Among 13 crystals that contain boron, I look for one with a minimum optical phonon frequency of 89 cm⁻¹, within 10 cm⁻¹, calculating one candidate at a time with PBEsol in Quantum ESPRESSO.

We already have the bulk modulus for every candidate from earlier calculations. They are:

<table>
<tr><th>candidate</th><th>structure</th><th>bulk modulus (GPa)</th></tr>
<tr><td>VB2</td><td>P6/mmm</td><td>299.5</td></tr>
<tr><td>In2BP3</td><td>Imm2</td><td>85.3</td></tr>
<tr><td>MgHfB2O6</td><td>R-3</td><td>145.6</td></tr>
<tr><td>Ti3PbB</td><td>Pm-3m</td><td>133.4</td></tr>
<tr><td>InB3P4</td><td>P-43m</td><td>124.9</td></tr>
<tr><td>Al2GaBSb4</td><td>Pmm2</td><td>61.8</td></tr>
<tr><td>B2PN</td><td>I-42d</td><td>242.7</td></tr>
<tr><td>BAs</td><td>wurtzite</td><td>141.3</td></tr>
<tr><td>BPSe4</td><td>I-4</td><td>30.3</td></tr>
<tr><td>GaB2PN2</td><td>I-4m2</td><td>213.5</td></tr>
<tr><td>YRh3B</td><td>Pm-3m</td><td>203.2</td></tr>
<tr><td>YB2C2</td><td>P4/mbm</td><td>186.3</td></tr>
<tr><td>B3PN2</td><td>I-4m2</td><td>274.5</td></tr>
</table>

For crystals that contain boron, earlier results show the bulk modulus and the minimum optical phonon frequency mostly rising together. I use this to pick the next candidate.

First comes B2PN. Its minimum optical phonon frequency is 391 cm⁻¹. That is too high, so I take a crystal with a lower bulk modulus next: Al2GaBSb4, whose bulk modulus is 61.8 GPa. It gives 42 cm⁻¹. From the last two results, a straight line gives about 86.2 GPa for the bulk modulus. I take In2BP3 (85.3 GPa), the nearest candidate left, and get 60 cm⁻¹. A straight line through the last two results puts the target at a bulk modulus of about 123.2 GPa. Of the crystals left, InB3P4 comes nearest (124.9 GPa), and it gives 128 cm⁻¹. After four runs, the search ends without a match. The results so far and the rule behind the search point to a crystal with a bulk modulus between 85.3 GPa and 124.9 GPa, but none of the untried candidates lies in that range. The closest value comes from In2BP3, at 60 cm⁻¹.